The target is a lattice parameter a of 3.70 Å ± 0.01 Å for ReO3 (ReO3 type). The pressure is varied and each setting is evaluated with PBEsol in VASP 6.6.1. Calculations are available only at the following settings: 0, 5, 10 and 15 GPa.

The search starts at 0 GPa, giving 3.77 Å.
The result so far is too high. Given that pressure usually shortens the lattice parameters, 5 GPa is chosen next and yields 3.74 Å.
From a straight line through the last two runs, the target lies at about 11.7 GPa. The run at 10 GPa, the closest available setting, gives 3.72 Å.
Taking the last two results as linear gives about 15.0 GPa for the target. The nearest available setting is 15 GPa, with 3.70 Å.
As this is within tolerance of the target value, no further runs are needed.

The runs, in chronological order, are summarized in the following table.

| pressure (GPa) | a (Å) |
|---|---|
| 0 | 3.77 |
| 5 | 3.74 |
| 10 | 3.72 |
| 15 | 3.70 |